Question: which of the 12 palladium-doped crystals has a change in volume per atom of 0.293 %, within 0.060 %? The change in volume per atom is calculated with PET-OMAD-S in UPET, one candidate at a time. Values of distance to the site's neighbours from earlier calculations are as follows.

\begin{tabular}{lrrr}
\hline
candidate & crystal structure & defect & mean distance to neighbours (Å) \\
\hline
ZrAu2 & I4/mmm & Pd-doped, cell of 27 atoms & 2.87 \\
WSi2 & I4/mmm & Pd-doped, cell of 27 atoms & 2.65 \\
Al2NiAgRu & I4mm & Pd-doped, cell of 25 atoms & 2.68 \\
In2Pt & antifluorite & Pd-doped, cell of 24 atoms & 2.75 \\
Ir & fcc & Pd-doped, cell of 27 atoms & 2.73 \\
InCu2Ag3 & P-6m2 & Pd-doped, cell of 24 atoms & 2.86 \\
Li2NbOsO6 & R3 & Pd-doped, cell of 40 atoms & 2.12 \\
BaCu2As2 & I4/mmm & Pd-doped, cell of 25 atoms & 2.51 \\
TiPt3 & P6\_3/mmc & Pd-doped, cell of 32 atoms & 2.75 \\
Li2ZnCdP2 & R3m & Pd-doped, +2\% biaxial strain in the (0001) plane, cell of 24 atoms & 2.50 \\
MoN & P6\_3mc & Pd-doped, cell of 32 atoms & 2.26 \\
Rh & fcc & Pd-doped, cell of 27 atoms & 2.69 \\
\hline
\end{tabular}

Earlier results for palladium-doped crystals show that those with a larger distance to the site's neighbours mostly have a smaller change in volume per atom. This guides the choice among the candidates. Run 1, Pd-doped TiPt3: −0.098 %. Since the last result is too low, the next candidate has a smaller distance to the site's neighbours: Pd-doped WSi2, at 2.65 Å, giving 0.615 %. Estimate (straight line, last two results): distance to the site's neighbours of 2.70 Å. Remaining candidate closest to it: Pd-doped Rh, 2.69 Å. Result: 0.315 %. The target is 0.293 %, and this crystal meets it. Total: three runs.